A screen of crystals that contain oxygen by band gap

Here the question is which of 15 crystals that contain oxygen gives a band gap of 2.7 eV. A deviation of 0.2 eV is allowed. The band gap is calculated candidate by candidate, using HSEsol in VASP. A separate method was used for the structures. They were relaxed with PBE first.

The table lists the mean atomic mass of each candidate. These values are already known.

| candidate | structure | mean atomic mass (u) |
|---|---|---|
| HfTi2Pb3O9 | P-3m1 | 69.32 |
| SiO2 | P6_222 | 20.03 |
| Sc2Si2O7 | C2/m | 23.46 |
| ZnTeO4 | Pnma | 42.83 |
| LuY2ScO6 | R3 | 49.37 |
| Sc2ZrGeO7 | Cmc2_1 | 33.25 |
| Rb3BrO | Pm-3m | 70.46 |
| Ca2ZrTiO6 | Fm-3m | 31.52 |
| LaYO3 | P3m1 | 55.16 |
| Si2SnO6 | C2 | 30.10 |
| Ba3HfTi2O9 | P4mm | 55.35 |
| ZrSiO4 | P2 | 30.55 |
| NaTeH6O6F | R3 | 18.11 |
| HfVO4 | P-4m2 | 48.90 |
| AlInO3 | R32 | 37.96 |

Earlier results cover crystals that contain oxygen. In them, the band gap is mostly smaller where the mean atomic mass is higher. This helps decide which candidate to try.

1. Start with AlInO3. The calculation gives 3.9 eV.
2. This lies above the target. A higher mean atomic mass should help. HfVO4 is taken next, with a mean atomic mass of 48.90 u. The result is 1.1 eV.
3. A straight line through the last two results puts the target at a mean atomic mass of about 42.65 u. Among the crystals left, ZnTeO4 comes nearest, at 42.83 u. It gives 2.7 eV.

This crystal meets the target of 2.7 eV. The search is complete.